The question is which of 14 crystals of four elements has a band gap of 0.638 eV, within 0.090 eV. The band gap is calculated with r2SCAN+rVV10 in the unnamed code, one candidate at a time. For each candidate, the mean nearest-neighbour distance had already been calculated. These values are as follows.

| candidate | mean nearest-neighbour distance (Å) |
|---|---|
| HgSnPb4S6 (P-3m1) | 2.898 |
| YCuCl2F2 (P4mm) | 2.305 |
| ZrTiN2Cl2 (Pmm2) | 2.208 |
| YScInN3 (I4mm) | 2.265 |
| Zr3Si4Ge4C3 (R3m) | 2.190 |
| Hf3CoNiSi3 (Cmc2_1) | 2.428 |
| TiSnPb2O6 (Fm-3m) | 2.136 |
| HfTiTe2Se2 (P3m1) | 2.681 |
| Ba2SrTi3O9 (P-3m1) | 2.138 |
| SiGe2Pb3C6 (P31m) | 1.998 |
| KLaTi2O6 (I-42m) | 2.083 |
| Al2PBrCl2 (P2/m) | 2.253 |
| GaTlSeS (P-6m2) | 2.532 |
| K2TaNbO6 (Fm-3m) | 2.156 |

Among crystals of four elements, a larger mean nearest-neighbour distance has in earlier results mostly gone with a smaller band gap, which served as a guide in choosing the next candidate.

A calculation for TiSnPb2O6, the first candidate, yields 3.095 eV. The result lies above the target, and the search moves to a larger mean nearest-neighbour distance. For HfTiTe2Se2 (2.681 Å) the calculation yields 0.000 eV. The straight line connecting the two most recent results reaches the target at a mean nearest-neighbour distance of about 2.569 Å, so GaTlSeS, with 2.532 Å, is calculated next. It gives 0.701 eV. This crystal is therefore the one that was sought, and the search ended there.